## Searching among films with (010) faces that contain carbon for a target work function

We have 11 films with (010) faces that contain carbon and want one with a work function of 4.305 eV, give or take 0.080 eV. The work function is calculated with PBEsol, using Quantum ESPRESSO 7.5, for one crystal at a time.

Before starting, it helps to look at what is already known. The mean nearest-neighbour distance of each candidate has been calculated before and is given below.

```json
[
  {"candidate": "Zr3Hf2C2N3(010)", "crystal structure": "Immm", "film": "9.1 Å", "mean nearest-neighbour distance (Å)": 2.20},
  {"candidate": "TaNb2C3(010)", "crystal structure": "Immm", "film": "6.7 Å", "mean nearest-neighbour distance (Å)": 2.15},
  {"candidate": "Hf2Ti2NbC5(010)", "crystal structure": "Imm2", "film": "8.9 Å", "mean nearest-neighbour distance (Å)": 2.16},
  {"candidate": "Si2GeC(010)", "crystal structure": "Cm", "film": "5.1 Å", "mean nearest-neighbour distance (Å)": 1.99},
  {"candidate": "Hf2TiMoC4(010)", "crystal structure": "C2/m", "film": "6.3 Å", "mean nearest-neighbour distance (Å)": 2.06},
  {"candidate": "HfTaNbC3(010)", "crystal structure": "Imm2", "film": "4.5 Å", "mean nearest-neighbour distance (Å)": 2.16},
  {"candidate": "Zr6CN5(010)", "crystal structure": "Cmmm", "film": "20.6 Å", "mean nearest-neighbour distance (Å)": 2.25},
  {"candidate": "Ti2NbW3C6(010)", "crystal structure": "C2/m", "film": "4.6 Å", "mean nearest-neighbour distance (Å)": 2.09},
  {"candidate": "HfTa2V2C5(010)", "crystal structure": "Immm", "film": "6.6 Å", "mean nearest-neighbour distance (Å)": 2.10},
  {"candidate": "SiGe2C(010)", "crystal structure": "Cm", "film": "4.7 Å", "mean nearest-neighbour distance (Å)": 2.00},
  {"candidate": "Ta5NbC3N3(010)", "crystal structure": "Amm2", "film": "13.6 Å", "mean nearest-neighbour distance (Å)": 2.06}
]
```

Earlier results for films with (010) faces that contain carbon show that those with a larger mean nearest-neighbour distance mostly have a smaller work function. We use this to guide the choice.

The search starts at Hf2Ti2NbC5(010), and the work function we obtain is 4.046 eV.

That is too low, so we turn to a crystal with a smaller mean nearest-neighbour distance: TaNb2C3(010), with 2.15 Å. It gives 3.624 eV.

Here the rule of thumb fails: TaNb2C3(010) takes us further from the target. The mean nearest-neighbour distance alone does not decide the result, but we continue. To bring the result up, we pick a crystal with a smaller mean nearest-neighbour distance, namely Ti2NbW3C6(010) at 2.09 Å. The calculation gives 4.296 eV.

This crystal is the one we were looking for, since its result lies within the tolerance of the target.